Locating a target maximum gap near the Fermi level within gold-doped crystals that contain oxygen

The question is which of 12 gold-doped crystals that contain oxygen has a maximum gap near the Fermi level equal to 0.58 eV to within 0.06 eV. Candidates are calculated one after another with r2SCAN, using VASP 6.6.1.

The candidates and their change in volume per atom, as obtained in earlier calculations:

| candidate | crystal structure | defect | change in volume (%) |
|---|---|---|---|
| MgScGaO4 | R3m | Au-doped, cell of 28 atoms | 2.76 |
| WO3 | P4/nmm | Au-doped, cell of 32 atoms | -0.66 |
| TiZn2O4 | P4_322 | Au-doped, cell of 28 atoms | 2.68 |
| NiCO3 | R-3c | Au-doped, cell of 40 atoms | 3.81 |
| Bi2SeO2 | I4/mmm | Au-doped, cell of 25 atoms | 6.15 |
| BeTeO4 | I-4 | Au-doped, cell of 30 atoms | 7.78 |
| ZnGeO3 | R-3 | Au-doped, cell of 40 atoms | 2.40 |
| MgSiO3 | C2/c | Au-doped, cell of 40 atoms | 4.36 |
| MgZnCdO3 | P2_1/m | Au-doped, cell of 24 atoms | 0.32 |
| MgZnGeO4 | Imma | Au-doped, cell of 28 atoms | 3.43 |
| Mg3ZnO4 | P3m1 | Au-doped, cell of 32 atoms | 2.03 |
| MgO | rock salt | Au-doped, cell of 32 atoms | 3.83 |

Earlier results for gold-doped crystals that contain oxygen show that those with a larger change in volume per atom mostly have a larger maximum gap near the Fermi level. This guides the choice of candidates. Candidate 1: Au-doped ZnGeO3. Calculated maximum gap near the Fermi level: 0.99 eV. To lower the result, Au-doped MgZnCdO3 is chosen, whose change in volume per atom is smaller (0.32 %). Its value is 0.54 eV. This crystal is the one sought, and the search ends.